Our aim is a crystal with a band gap of 0.556 eV, within 0.030 eV, among 14 crystals of space group Pm. We calculate candidates one after the other with PBE in FLEUR. Before these calculations, PBE+D3(BJ) relaxes all crystal structures. For every candidate, the mean atomic mass is known in advance. The table lists it.

\begin{tabular}{lr}
\hline
candidate & mean atomic mass (u) \\
\hline
WMoS4 & 68.0 \\
ZrHfSe2S2 & 82.0 \\
ZrSnSe2S2 & 72.0 \\
ZrHf3Se2S6 & 81.4 \\
Mo4Te2SeS5 & 73.2 \\
Mo4TeSe2S5 & 69.1 \\
Bi2Sb2TeSe3S2 & 109.0 \\
Mo4Se3S5 & 65.1 \\
Bi4Sb4Te3Se3S6 & 106.8 \\
ZrHfS6 & 57.8 \\
Mo4Te3S5 & 77.2 \\
ZrHfTeSeS2 & 90.1 \\
Zr2TeSeS2 & 75.5 \\
GaInSe2 & 85.6 \\
\hline
\end{tabular}

Earlier results for crystals of space group Pm show that those with a higher mean atomic mass mostly have a smaller band gap, and this guides the choice.

Our first calculation, for GaInSe2, yields a band gap of 0.445 eV. We are below the target and move to a lower mean atomic mass: ZrHf3Se2S6, at 81.4 u, yields 0.557 eV. With this result the crystal matches 0.556 eV, and the search stops after two runs.